We searched 10 crystals of space group R3m that contain arsenic for a maximum zone-centre phonon frequency without LO shift of 193.99 cm⁻¹ within 20.00 cm⁻¹, calculating one candidate at a time with PET-OMat-S in UPET. Below are the mean nearest-neighbour distances of the candidates, as found in earlier calculations.

\begin{tabular}{lr}
\hline
candidate & mean nearest-neighbour distance (Å) \\
\hline
GaSb3As4 & 2.64 \\
In4As2PN & 2.47 \\
InBAsP & 2.16 \\
BiAs & 2.85 \\
In2SbAs & 2.73 \\
Al3Ga2Sb2As3 & 2.54 \\
InBSbAs & 2.33 \\
Al3Ga2Sb3As2 & 2.58 \\
AlBSbAs & 2.25 \\
V2MnCoAs2 & 2.36 \\
\hline
\end{tabular}

For crystals of space group R3m that contain arsenic, earlier results mostly pair a larger mean nearest-neighbour distance with a lower maximum zone-centre phonon frequency without LO shift, and this guides the search.

1. We start with Al3Ga2Sb3As2, which gives 350.12 cm⁻¹.
2. Above the target, hence In2SbAs next, whose mean nearest-neighbour distance of 2.73 Å is larger. Result: 190.95 cm⁻¹.

The result is within tolerance, so this is the crystal sought, and the search ends after two runs.